Pressure as a route to a target mean nearest-neighbour distance in BN (zinc blende)

At which pressure does the mean nearest-neighbour distance of BN (zinc blende) reach 1.5523 Å, within 0.0005 Å? Calculations with PET-OMAD-S in UPET answer this. A run can be set up at 0, 2, 4, 6 and 8 GPa, but not at any other setting.

The search starts at 0 GPa. The result is 1.5608 Å. So far the result is too high. It is known that pressure usually brings the atoms closer together. This points to 2 GPa as the next setting, which gives 1.5580 Å. Drawing a straight line through the last two results puts the target near 6.1 GPa. The next run is at 6 GPa, the nearest setting available, and gives 1.5525 Å. This is within the tolerance, and the search ends after three runs.